Finding the biaxial strain in the (100) plane that gives RuO4 (C2/c) a chosen minimum direct gap

Below, the biaxial strain in the (100) plane is varied for RuO4 (C2/c) until its minimum direct gap lies within 0.009 eV of 4.852 eV. The calculations were done in VASP with G0W0@r2SCAN. The structures used here are not relaxed with the same method. They were relaxed earlier with r2SCAN+D3(BJ). Results can be looked up for the settings -3, -2, -1 and 0 %, but not for any intermediate setting.

The first run, at 0 %, gives 4.904 eV.
The first run was made at an extreme setting, and the result was above the target. Only one side of the range is left to try. With −1 % the value is 4.847 eV.
This meets the target within the tolerance. In total the search took two runs.
An interpolation between the runs suggests that exactly 4.852 eV corresponds to about −0.91 %.